The question is at which biaxial strain in the (001) plane the mean nearest-neighbour distance of Si3GeSn2N8 (Pm) reaches 1.797 Å, within 0.001 Å. We answer it with MACE-MPA-0 calculations in MACE. Only the settings -3, -2, -1 and 0 % can be used here, so any value in between has to be judged from these runs.

Starting at -1 %, we obtain 1.793 Å. The current value is too low, and stretching a crystal usually moves its atoms apart. This points to 0 % as the next setting. The run gives 1.796 Å. This falls inside the tolerance, so no further runs are needed. In total the search took two runs.